### Formation energy of La2Zn3Pd4Ge3 (P6/mmm) as a function of share of Pd replaced by Ni

The runs below seek the share of Pd replaced by Ni at which La2Zn3Pd4Ge3 (P6/mmm) has a formation energy of −0.4518 eV/atom, within 0.0100 eV/atom. All of them were carried out with PBEsol in VASP. The settings available for runs are 0, 25, 50, 75 and 100 %, and each run uses exactly one of them.

A first calculation at 0 % returns −0.6432 eV/atom. The search began at one end of the settings, where the result turned out too low. Only one direction was left open after that, and the following run, at 25 %, gave −0.5862 eV/atom.

Drawing a straight line through the two most recent results puts the target at about 84 %. The closest setting that can be used is 75 %, which gives −0.4915 eV/atom. According to a linear estimate based on the last two runs, the target is reached at about 96 %. The nearest available setting is 100 %, where the result is −0.4530 eV/atom. The result falls within the tolerance around the target −0.4518 eV/atom, which ended the search after four runs.